Tuning the density of InBSb2 (P3m1) through the pressure

To find the pressure at which InBSb2 (P3m1) attains a density of 6.148 g/cm³, within 0.030 g/cm³, we performed a series of PBEsol calculations with SIESTA. Since runs are possible only at 0, 1.5, 3, 4.5 and 6 GPa, the answer is restricted to these values.

An initial calculation at 0 GPa yields 5.904 g/cm³.

It is known that pressure raises the density. As the current result was too low, this pointed to 3 GPa as the next setting, and the run there gave 6.212 g/cm³.

Since the target falls between the values obtained at 0 GPa and 3 GPa, we chose 1.5 GPa, which lies between them, and obtained 6.062 g/cm³.

Between the neighbouring settings 1.5 GPa and 3 GPa the result passes the target of 6.148 g/cm³, yet neither setting gives a value within the tolerance, so the search concluded without a match. The nearer result belongs to 3 GPa (6.212 g/cm³), and interpolating linearly suggests the target would be met at about 2.4 GPa.